# Finding the strain along [001] under uniaxial stress that gives Sn (diamond) a target uniaxial stress

We want the uniaxial stress of Sn (diamond) to come to -0.3 GPa, give or take 0.1 GPa, and we look for the strain along [001] under uniaxial stress that does this. Each run is a PBE calculation in Quantum ESPRESSO 7.5. The available settings are -1.6, -0.8, +0.8 and +1.6 %, and no others can be used for a run.

The first run, at +0.8 %, gives 0.2 GPa.
The value so far is too high. Since more stretching needs more tensile stress, the next run uses -0.8 %, which gives -0.3 GPa.
This is close enough to -0.3 GPa, so the search is complete after two runs.